## Screening films with (11-20) faces that contain molybdenum by density of states near the Fermi level

There are 13 candidates, all films with (11-20) faces that contain molybdenum. The goal is a density of states near the Fermi level of 0.707 states/eV per atom, with a tolerance of 0.020 states/eV per atom. Calculations use PBEsol in VASP, one crystal at a time. Known values of the mean nearest-neighbour distance, from earlier calculations, are as follows:

```
candidate	crystal structure	film	mean nearest-neighbour distance (Å)
RuMo(11-20)	WC type	5.5 Å	2.570
NbWMo(11-20)	P3m1	11.2 Å	2.683
NbMoAs2(11-20)	P-6m2	4.8 Å	2.466
MoP(11-20)	WC type	9.6 Å	2.406
TaMoC2(11-20)	P-6m2	4.4 Å	2.078
MoN(11-20)	P6_3/mmc	5.7 Å	2.067
TiMoN(11-20)	P3m1	7.5 Å	2.010
RuMoN2(11-20)	P6_3/mmc	4.3 Å	2.025
WMoB4(11-20)	R3m	6.0 Å	1.880
NaMoSO(11-20)	R3m	7.6 Å	2.133
FeMo2(11-20)	CdI2 type	10.9 Å	2.575
TaMoN2(11-20)	P3m1	6.1 Å	1.954
HfMoN2(11-20)	P-6m2	5.4 Å	2.089
```

The choice is guided by earlier results for films with (11-20) faces that contain molybdenum. There, a larger mean nearest-neighbour distance usually means a higher density of states near the Fermi level.

1. First up: MoN(11-20), with a calculated density of states near the Fermi level of 0.570 states/eV per atom.
2. The result is too low. Next is NaMoSO(11-20), with a larger mean nearest-neighbour distance (2.133 Å). It gives 0.366 states/eV per atom.
3. NaMoSO(11-20) breaks the rule of thumb. Its result lies further from the target. So the mean nearest-neighbour distance is not all that counts. A crystal with a larger mean nearest-neighbour distance is required, as the last value is too low. NbMoAs2(11-20), whose mean nearest-neighbour distance is 2.466 Å, yields 0.700 states/eV per atom.

This is the crystal that was looked for. The search took three runs.